### Selecting one of the crystals that contain indium by its volume per atom

To find which of 14 crystals that contain indium has a volume per atom of 11.004 Å³ within 0.700 Å³, candidates are calculated one at a time with r2SCAN in the unnamed plane-wave code.

Below, each candidate is listed with its mean atomic mass, which is known beforehand.

```
candidate      structure  mean atomic mass (u)
InAg                Imma                111.34
Al2InBiAs2          P3m1                 87.93
AlIn4BN6            P3m1                 48.43
GaIn5As6            P31m                 91.11
AlInAg2Te4        P222_1                108.49
Ti4InSnC2          P-6m2                 56.13
In5SbAs4            Imm2                 99.55
GaInCu2Te4           I-4                102.75
YSc3Al4In4N12       P3m1                 39.96
Al3Ga2InAs6           Pm                 65.40
In3Ag           P6_3/mmc                113.08
In3As2P             Pmm2                 87.55
InCuSn2            P-6m2                103.95
InB2N3            Cmc2_1                 29.74
```

In earlier results for crystals that contain indium, mean atomic mass and volume per atom have mostly risen together, a higher mean atomic mass going with a larger volume per atom. This helps decide which candidate to try.

1. The first candidate is Ti4InSnC2, with a volume per atom of 14.944 Å³.
2. The result is above the target. The next candidate, YSc3Al4In4N12, has a lower mean atomic mass of 39.96 u and gives 11.049 Å³.

This is the crystal the search was looking for, found after two runs.